**Screening crystals that contain magnesium for a target minimum direct gap**

We search 11 crystals that contain magnesium for one with a minimum direct gap of 2.96 eV, give or take 0.20 eV, running LAK in VASP 6.6.1 for one candidate at a time. The structures come from an earlier relaxation with PBEsol, a different method from the one used here. For guidance we list the known mean atomic mass of each candidate:

```
candidate          mean atomic mass (u)
ScAlMgO4 (R3m)                       23
RbNaMgF4 (P4/mmm)                    30
MgCdS2 (P3m1)                        50
MgAlGaO4 (R3m)                       26
MgZnTe2 (P-4m2)                      86
MgZn2CdTe4 (Cm)                      97
MgZn3TeS3 (P3m1)                     56
MgPb4TeSe4 (R3m)                    130
MgAg2SiS4 (I-4)                      50
Mg6As3P (R-3m)                       40
MgCd2S3 (Pmn2_1)                     58
```

Among crystals that contain magnesium, a higher mean atomic mass mostly goes with a smaller minimum direct gap, according to earlier results. The search uses this to pick candidates. First candidate: MgZnTe2. Its minimum direct gap comes out at 2.39 eV. Since the value is too low, we try MgCd2S3, which has a lower mean atomic mass (58 u). Result: 2.46 eV. That is too low, so we move to a crystal with a lower mean atomic mass: MgCdS2, at 50 u. It gives 2.91 eV. This is the crystal we want, and the search ends.